We seek the biaxial strain in the (110) plane at which TiSiC2 (P-4m2) has a bulk modulus of 199 GPa, to within 1 GPa, and determine it with PBEsol calculations in Quantum ESPRESSO. We are restricted to the settings -3, -2, -1 and 0 %, since these are the only ones for which calculations can be run.

The search starts at 0 %, where the calculation gives 193 GPa.

A value that is too low at the very edge of the range leaves only one side to search. Of the settings on that side, -1 % comes next. It gives 199 GPa.

This is close enough to the target, and no further run is needed.